### Search among indium vacancies for a given defect formation energy

This section looks among 11 indium vacancies for one whose defect formation energy lies within 0.200 eV of 3.682 eV. Each candidate was calculated in turn with PBE in the unnamed plane-wave code.

For each candidate, the outward shift of the neighbours was already available from earlier calculations. These values are as follows.

| candidate | crystal structure | defect | mean outward shift of neighbours (Å) |
|---|---|---|---|
| GaInS3 | R3c | In vacancy, cell of 29 atoms | -0.08 |
| ScAl2InO6 | R3 | In vacancy, cell of 39 atoms | 0.13 |
| InHO2 | Pmn2_1 | In vacancy, cell of 31 atoms | 0.16 |
| AlGaIn2O6 | P-6m2 | In vacancy, cell of 39 atoms | 0.17 |
| In2SeS | – | In vacancy (next to 1 In and 3 S), sheet, cell of 35 atoms | 0.12 |
| GaInAsP | C222 | In vacancy, −2.4% biaxial strain in the (110) plane, cell of 31 atoms | -0.36 |
| Y3InN4 | R-3m | In vacancy, +1.2% biaxial strain in the (0001) plane, cell of 31 atoms | 0.13 |
| Al3GaIn4Se12 | R3 | In vacancy (site 3 of 4), cell of 39 atoms | -0.13 |
| GaIn2As3 | Cm | In vacancy (site 3 of 4), cell of 35 atoms | -0.31 |
| ZrTiInN | P-6m2 | In vacancy (next to 6 In and 6 Ti), cell of 31 atoms | 0.00 |
| Ga3In2Sb5 | C2 | In vacancy, cell of 29 atoms | -0.35 |

In earlier results for indium vacancies, those with a larger outward shift of the neighbours mostly had a higher defect formation energy. I relied on this when choosing the next candidate. I began with the In vacancy in ScAl2InO6, which gave 7.554 eV. As the result was above the target, the next candidate needed a smaller outward shift of the neighbours. The In vacancy in Al3GaIn4Se12, with -0.13 Å, gave 3.643 eV. This crystal is the one that was sought, and the search ended after two runs.